### Identifying, among crystals with the rock-salt structure, a crystal with a specified lattice parameter a

Which of 10 crystals with the rock-salt structure has a lattice parameter a of 4.302 Å, to within 0.070 Å? To answer this, the lattice parameter a is calculated with revPBE+D4 in VASP 6.6.1 for one candidate at a time. The following table lists the candidates together with their known mean atomic mass.

| candidate | mean atomic mass (u) |
|---|---|
| SrO | 51.81 |
| InP | 72.90 |
| WC | 97.93 |
| TaN | 97.48 |
| HgTe | 164.09 |
| NaCl | 29.22 |
| BiTe | 168.29 |
| FeO | 35.92 |
| CdO | 64.20 |
| YSb | 105.33 |

In earlier results for crystals with the rock-salt structure, the mean atomic mass and the lattice parameter a mostly rise together, those with a higher mean atomic mass having a larger lattice parameter a. This serves as a guide to the choice.

The first candidate is InP, for which the lattice parameter a comes out as 5.446 Å. This result is too high, so a crystal with a lower mean atomic mass is taken next: FeO, with a mean atomic mass of 35.92 u. It gives 4.286 Å. Accordingly, this is the crystal that was looked for, and no further candidates need be examined.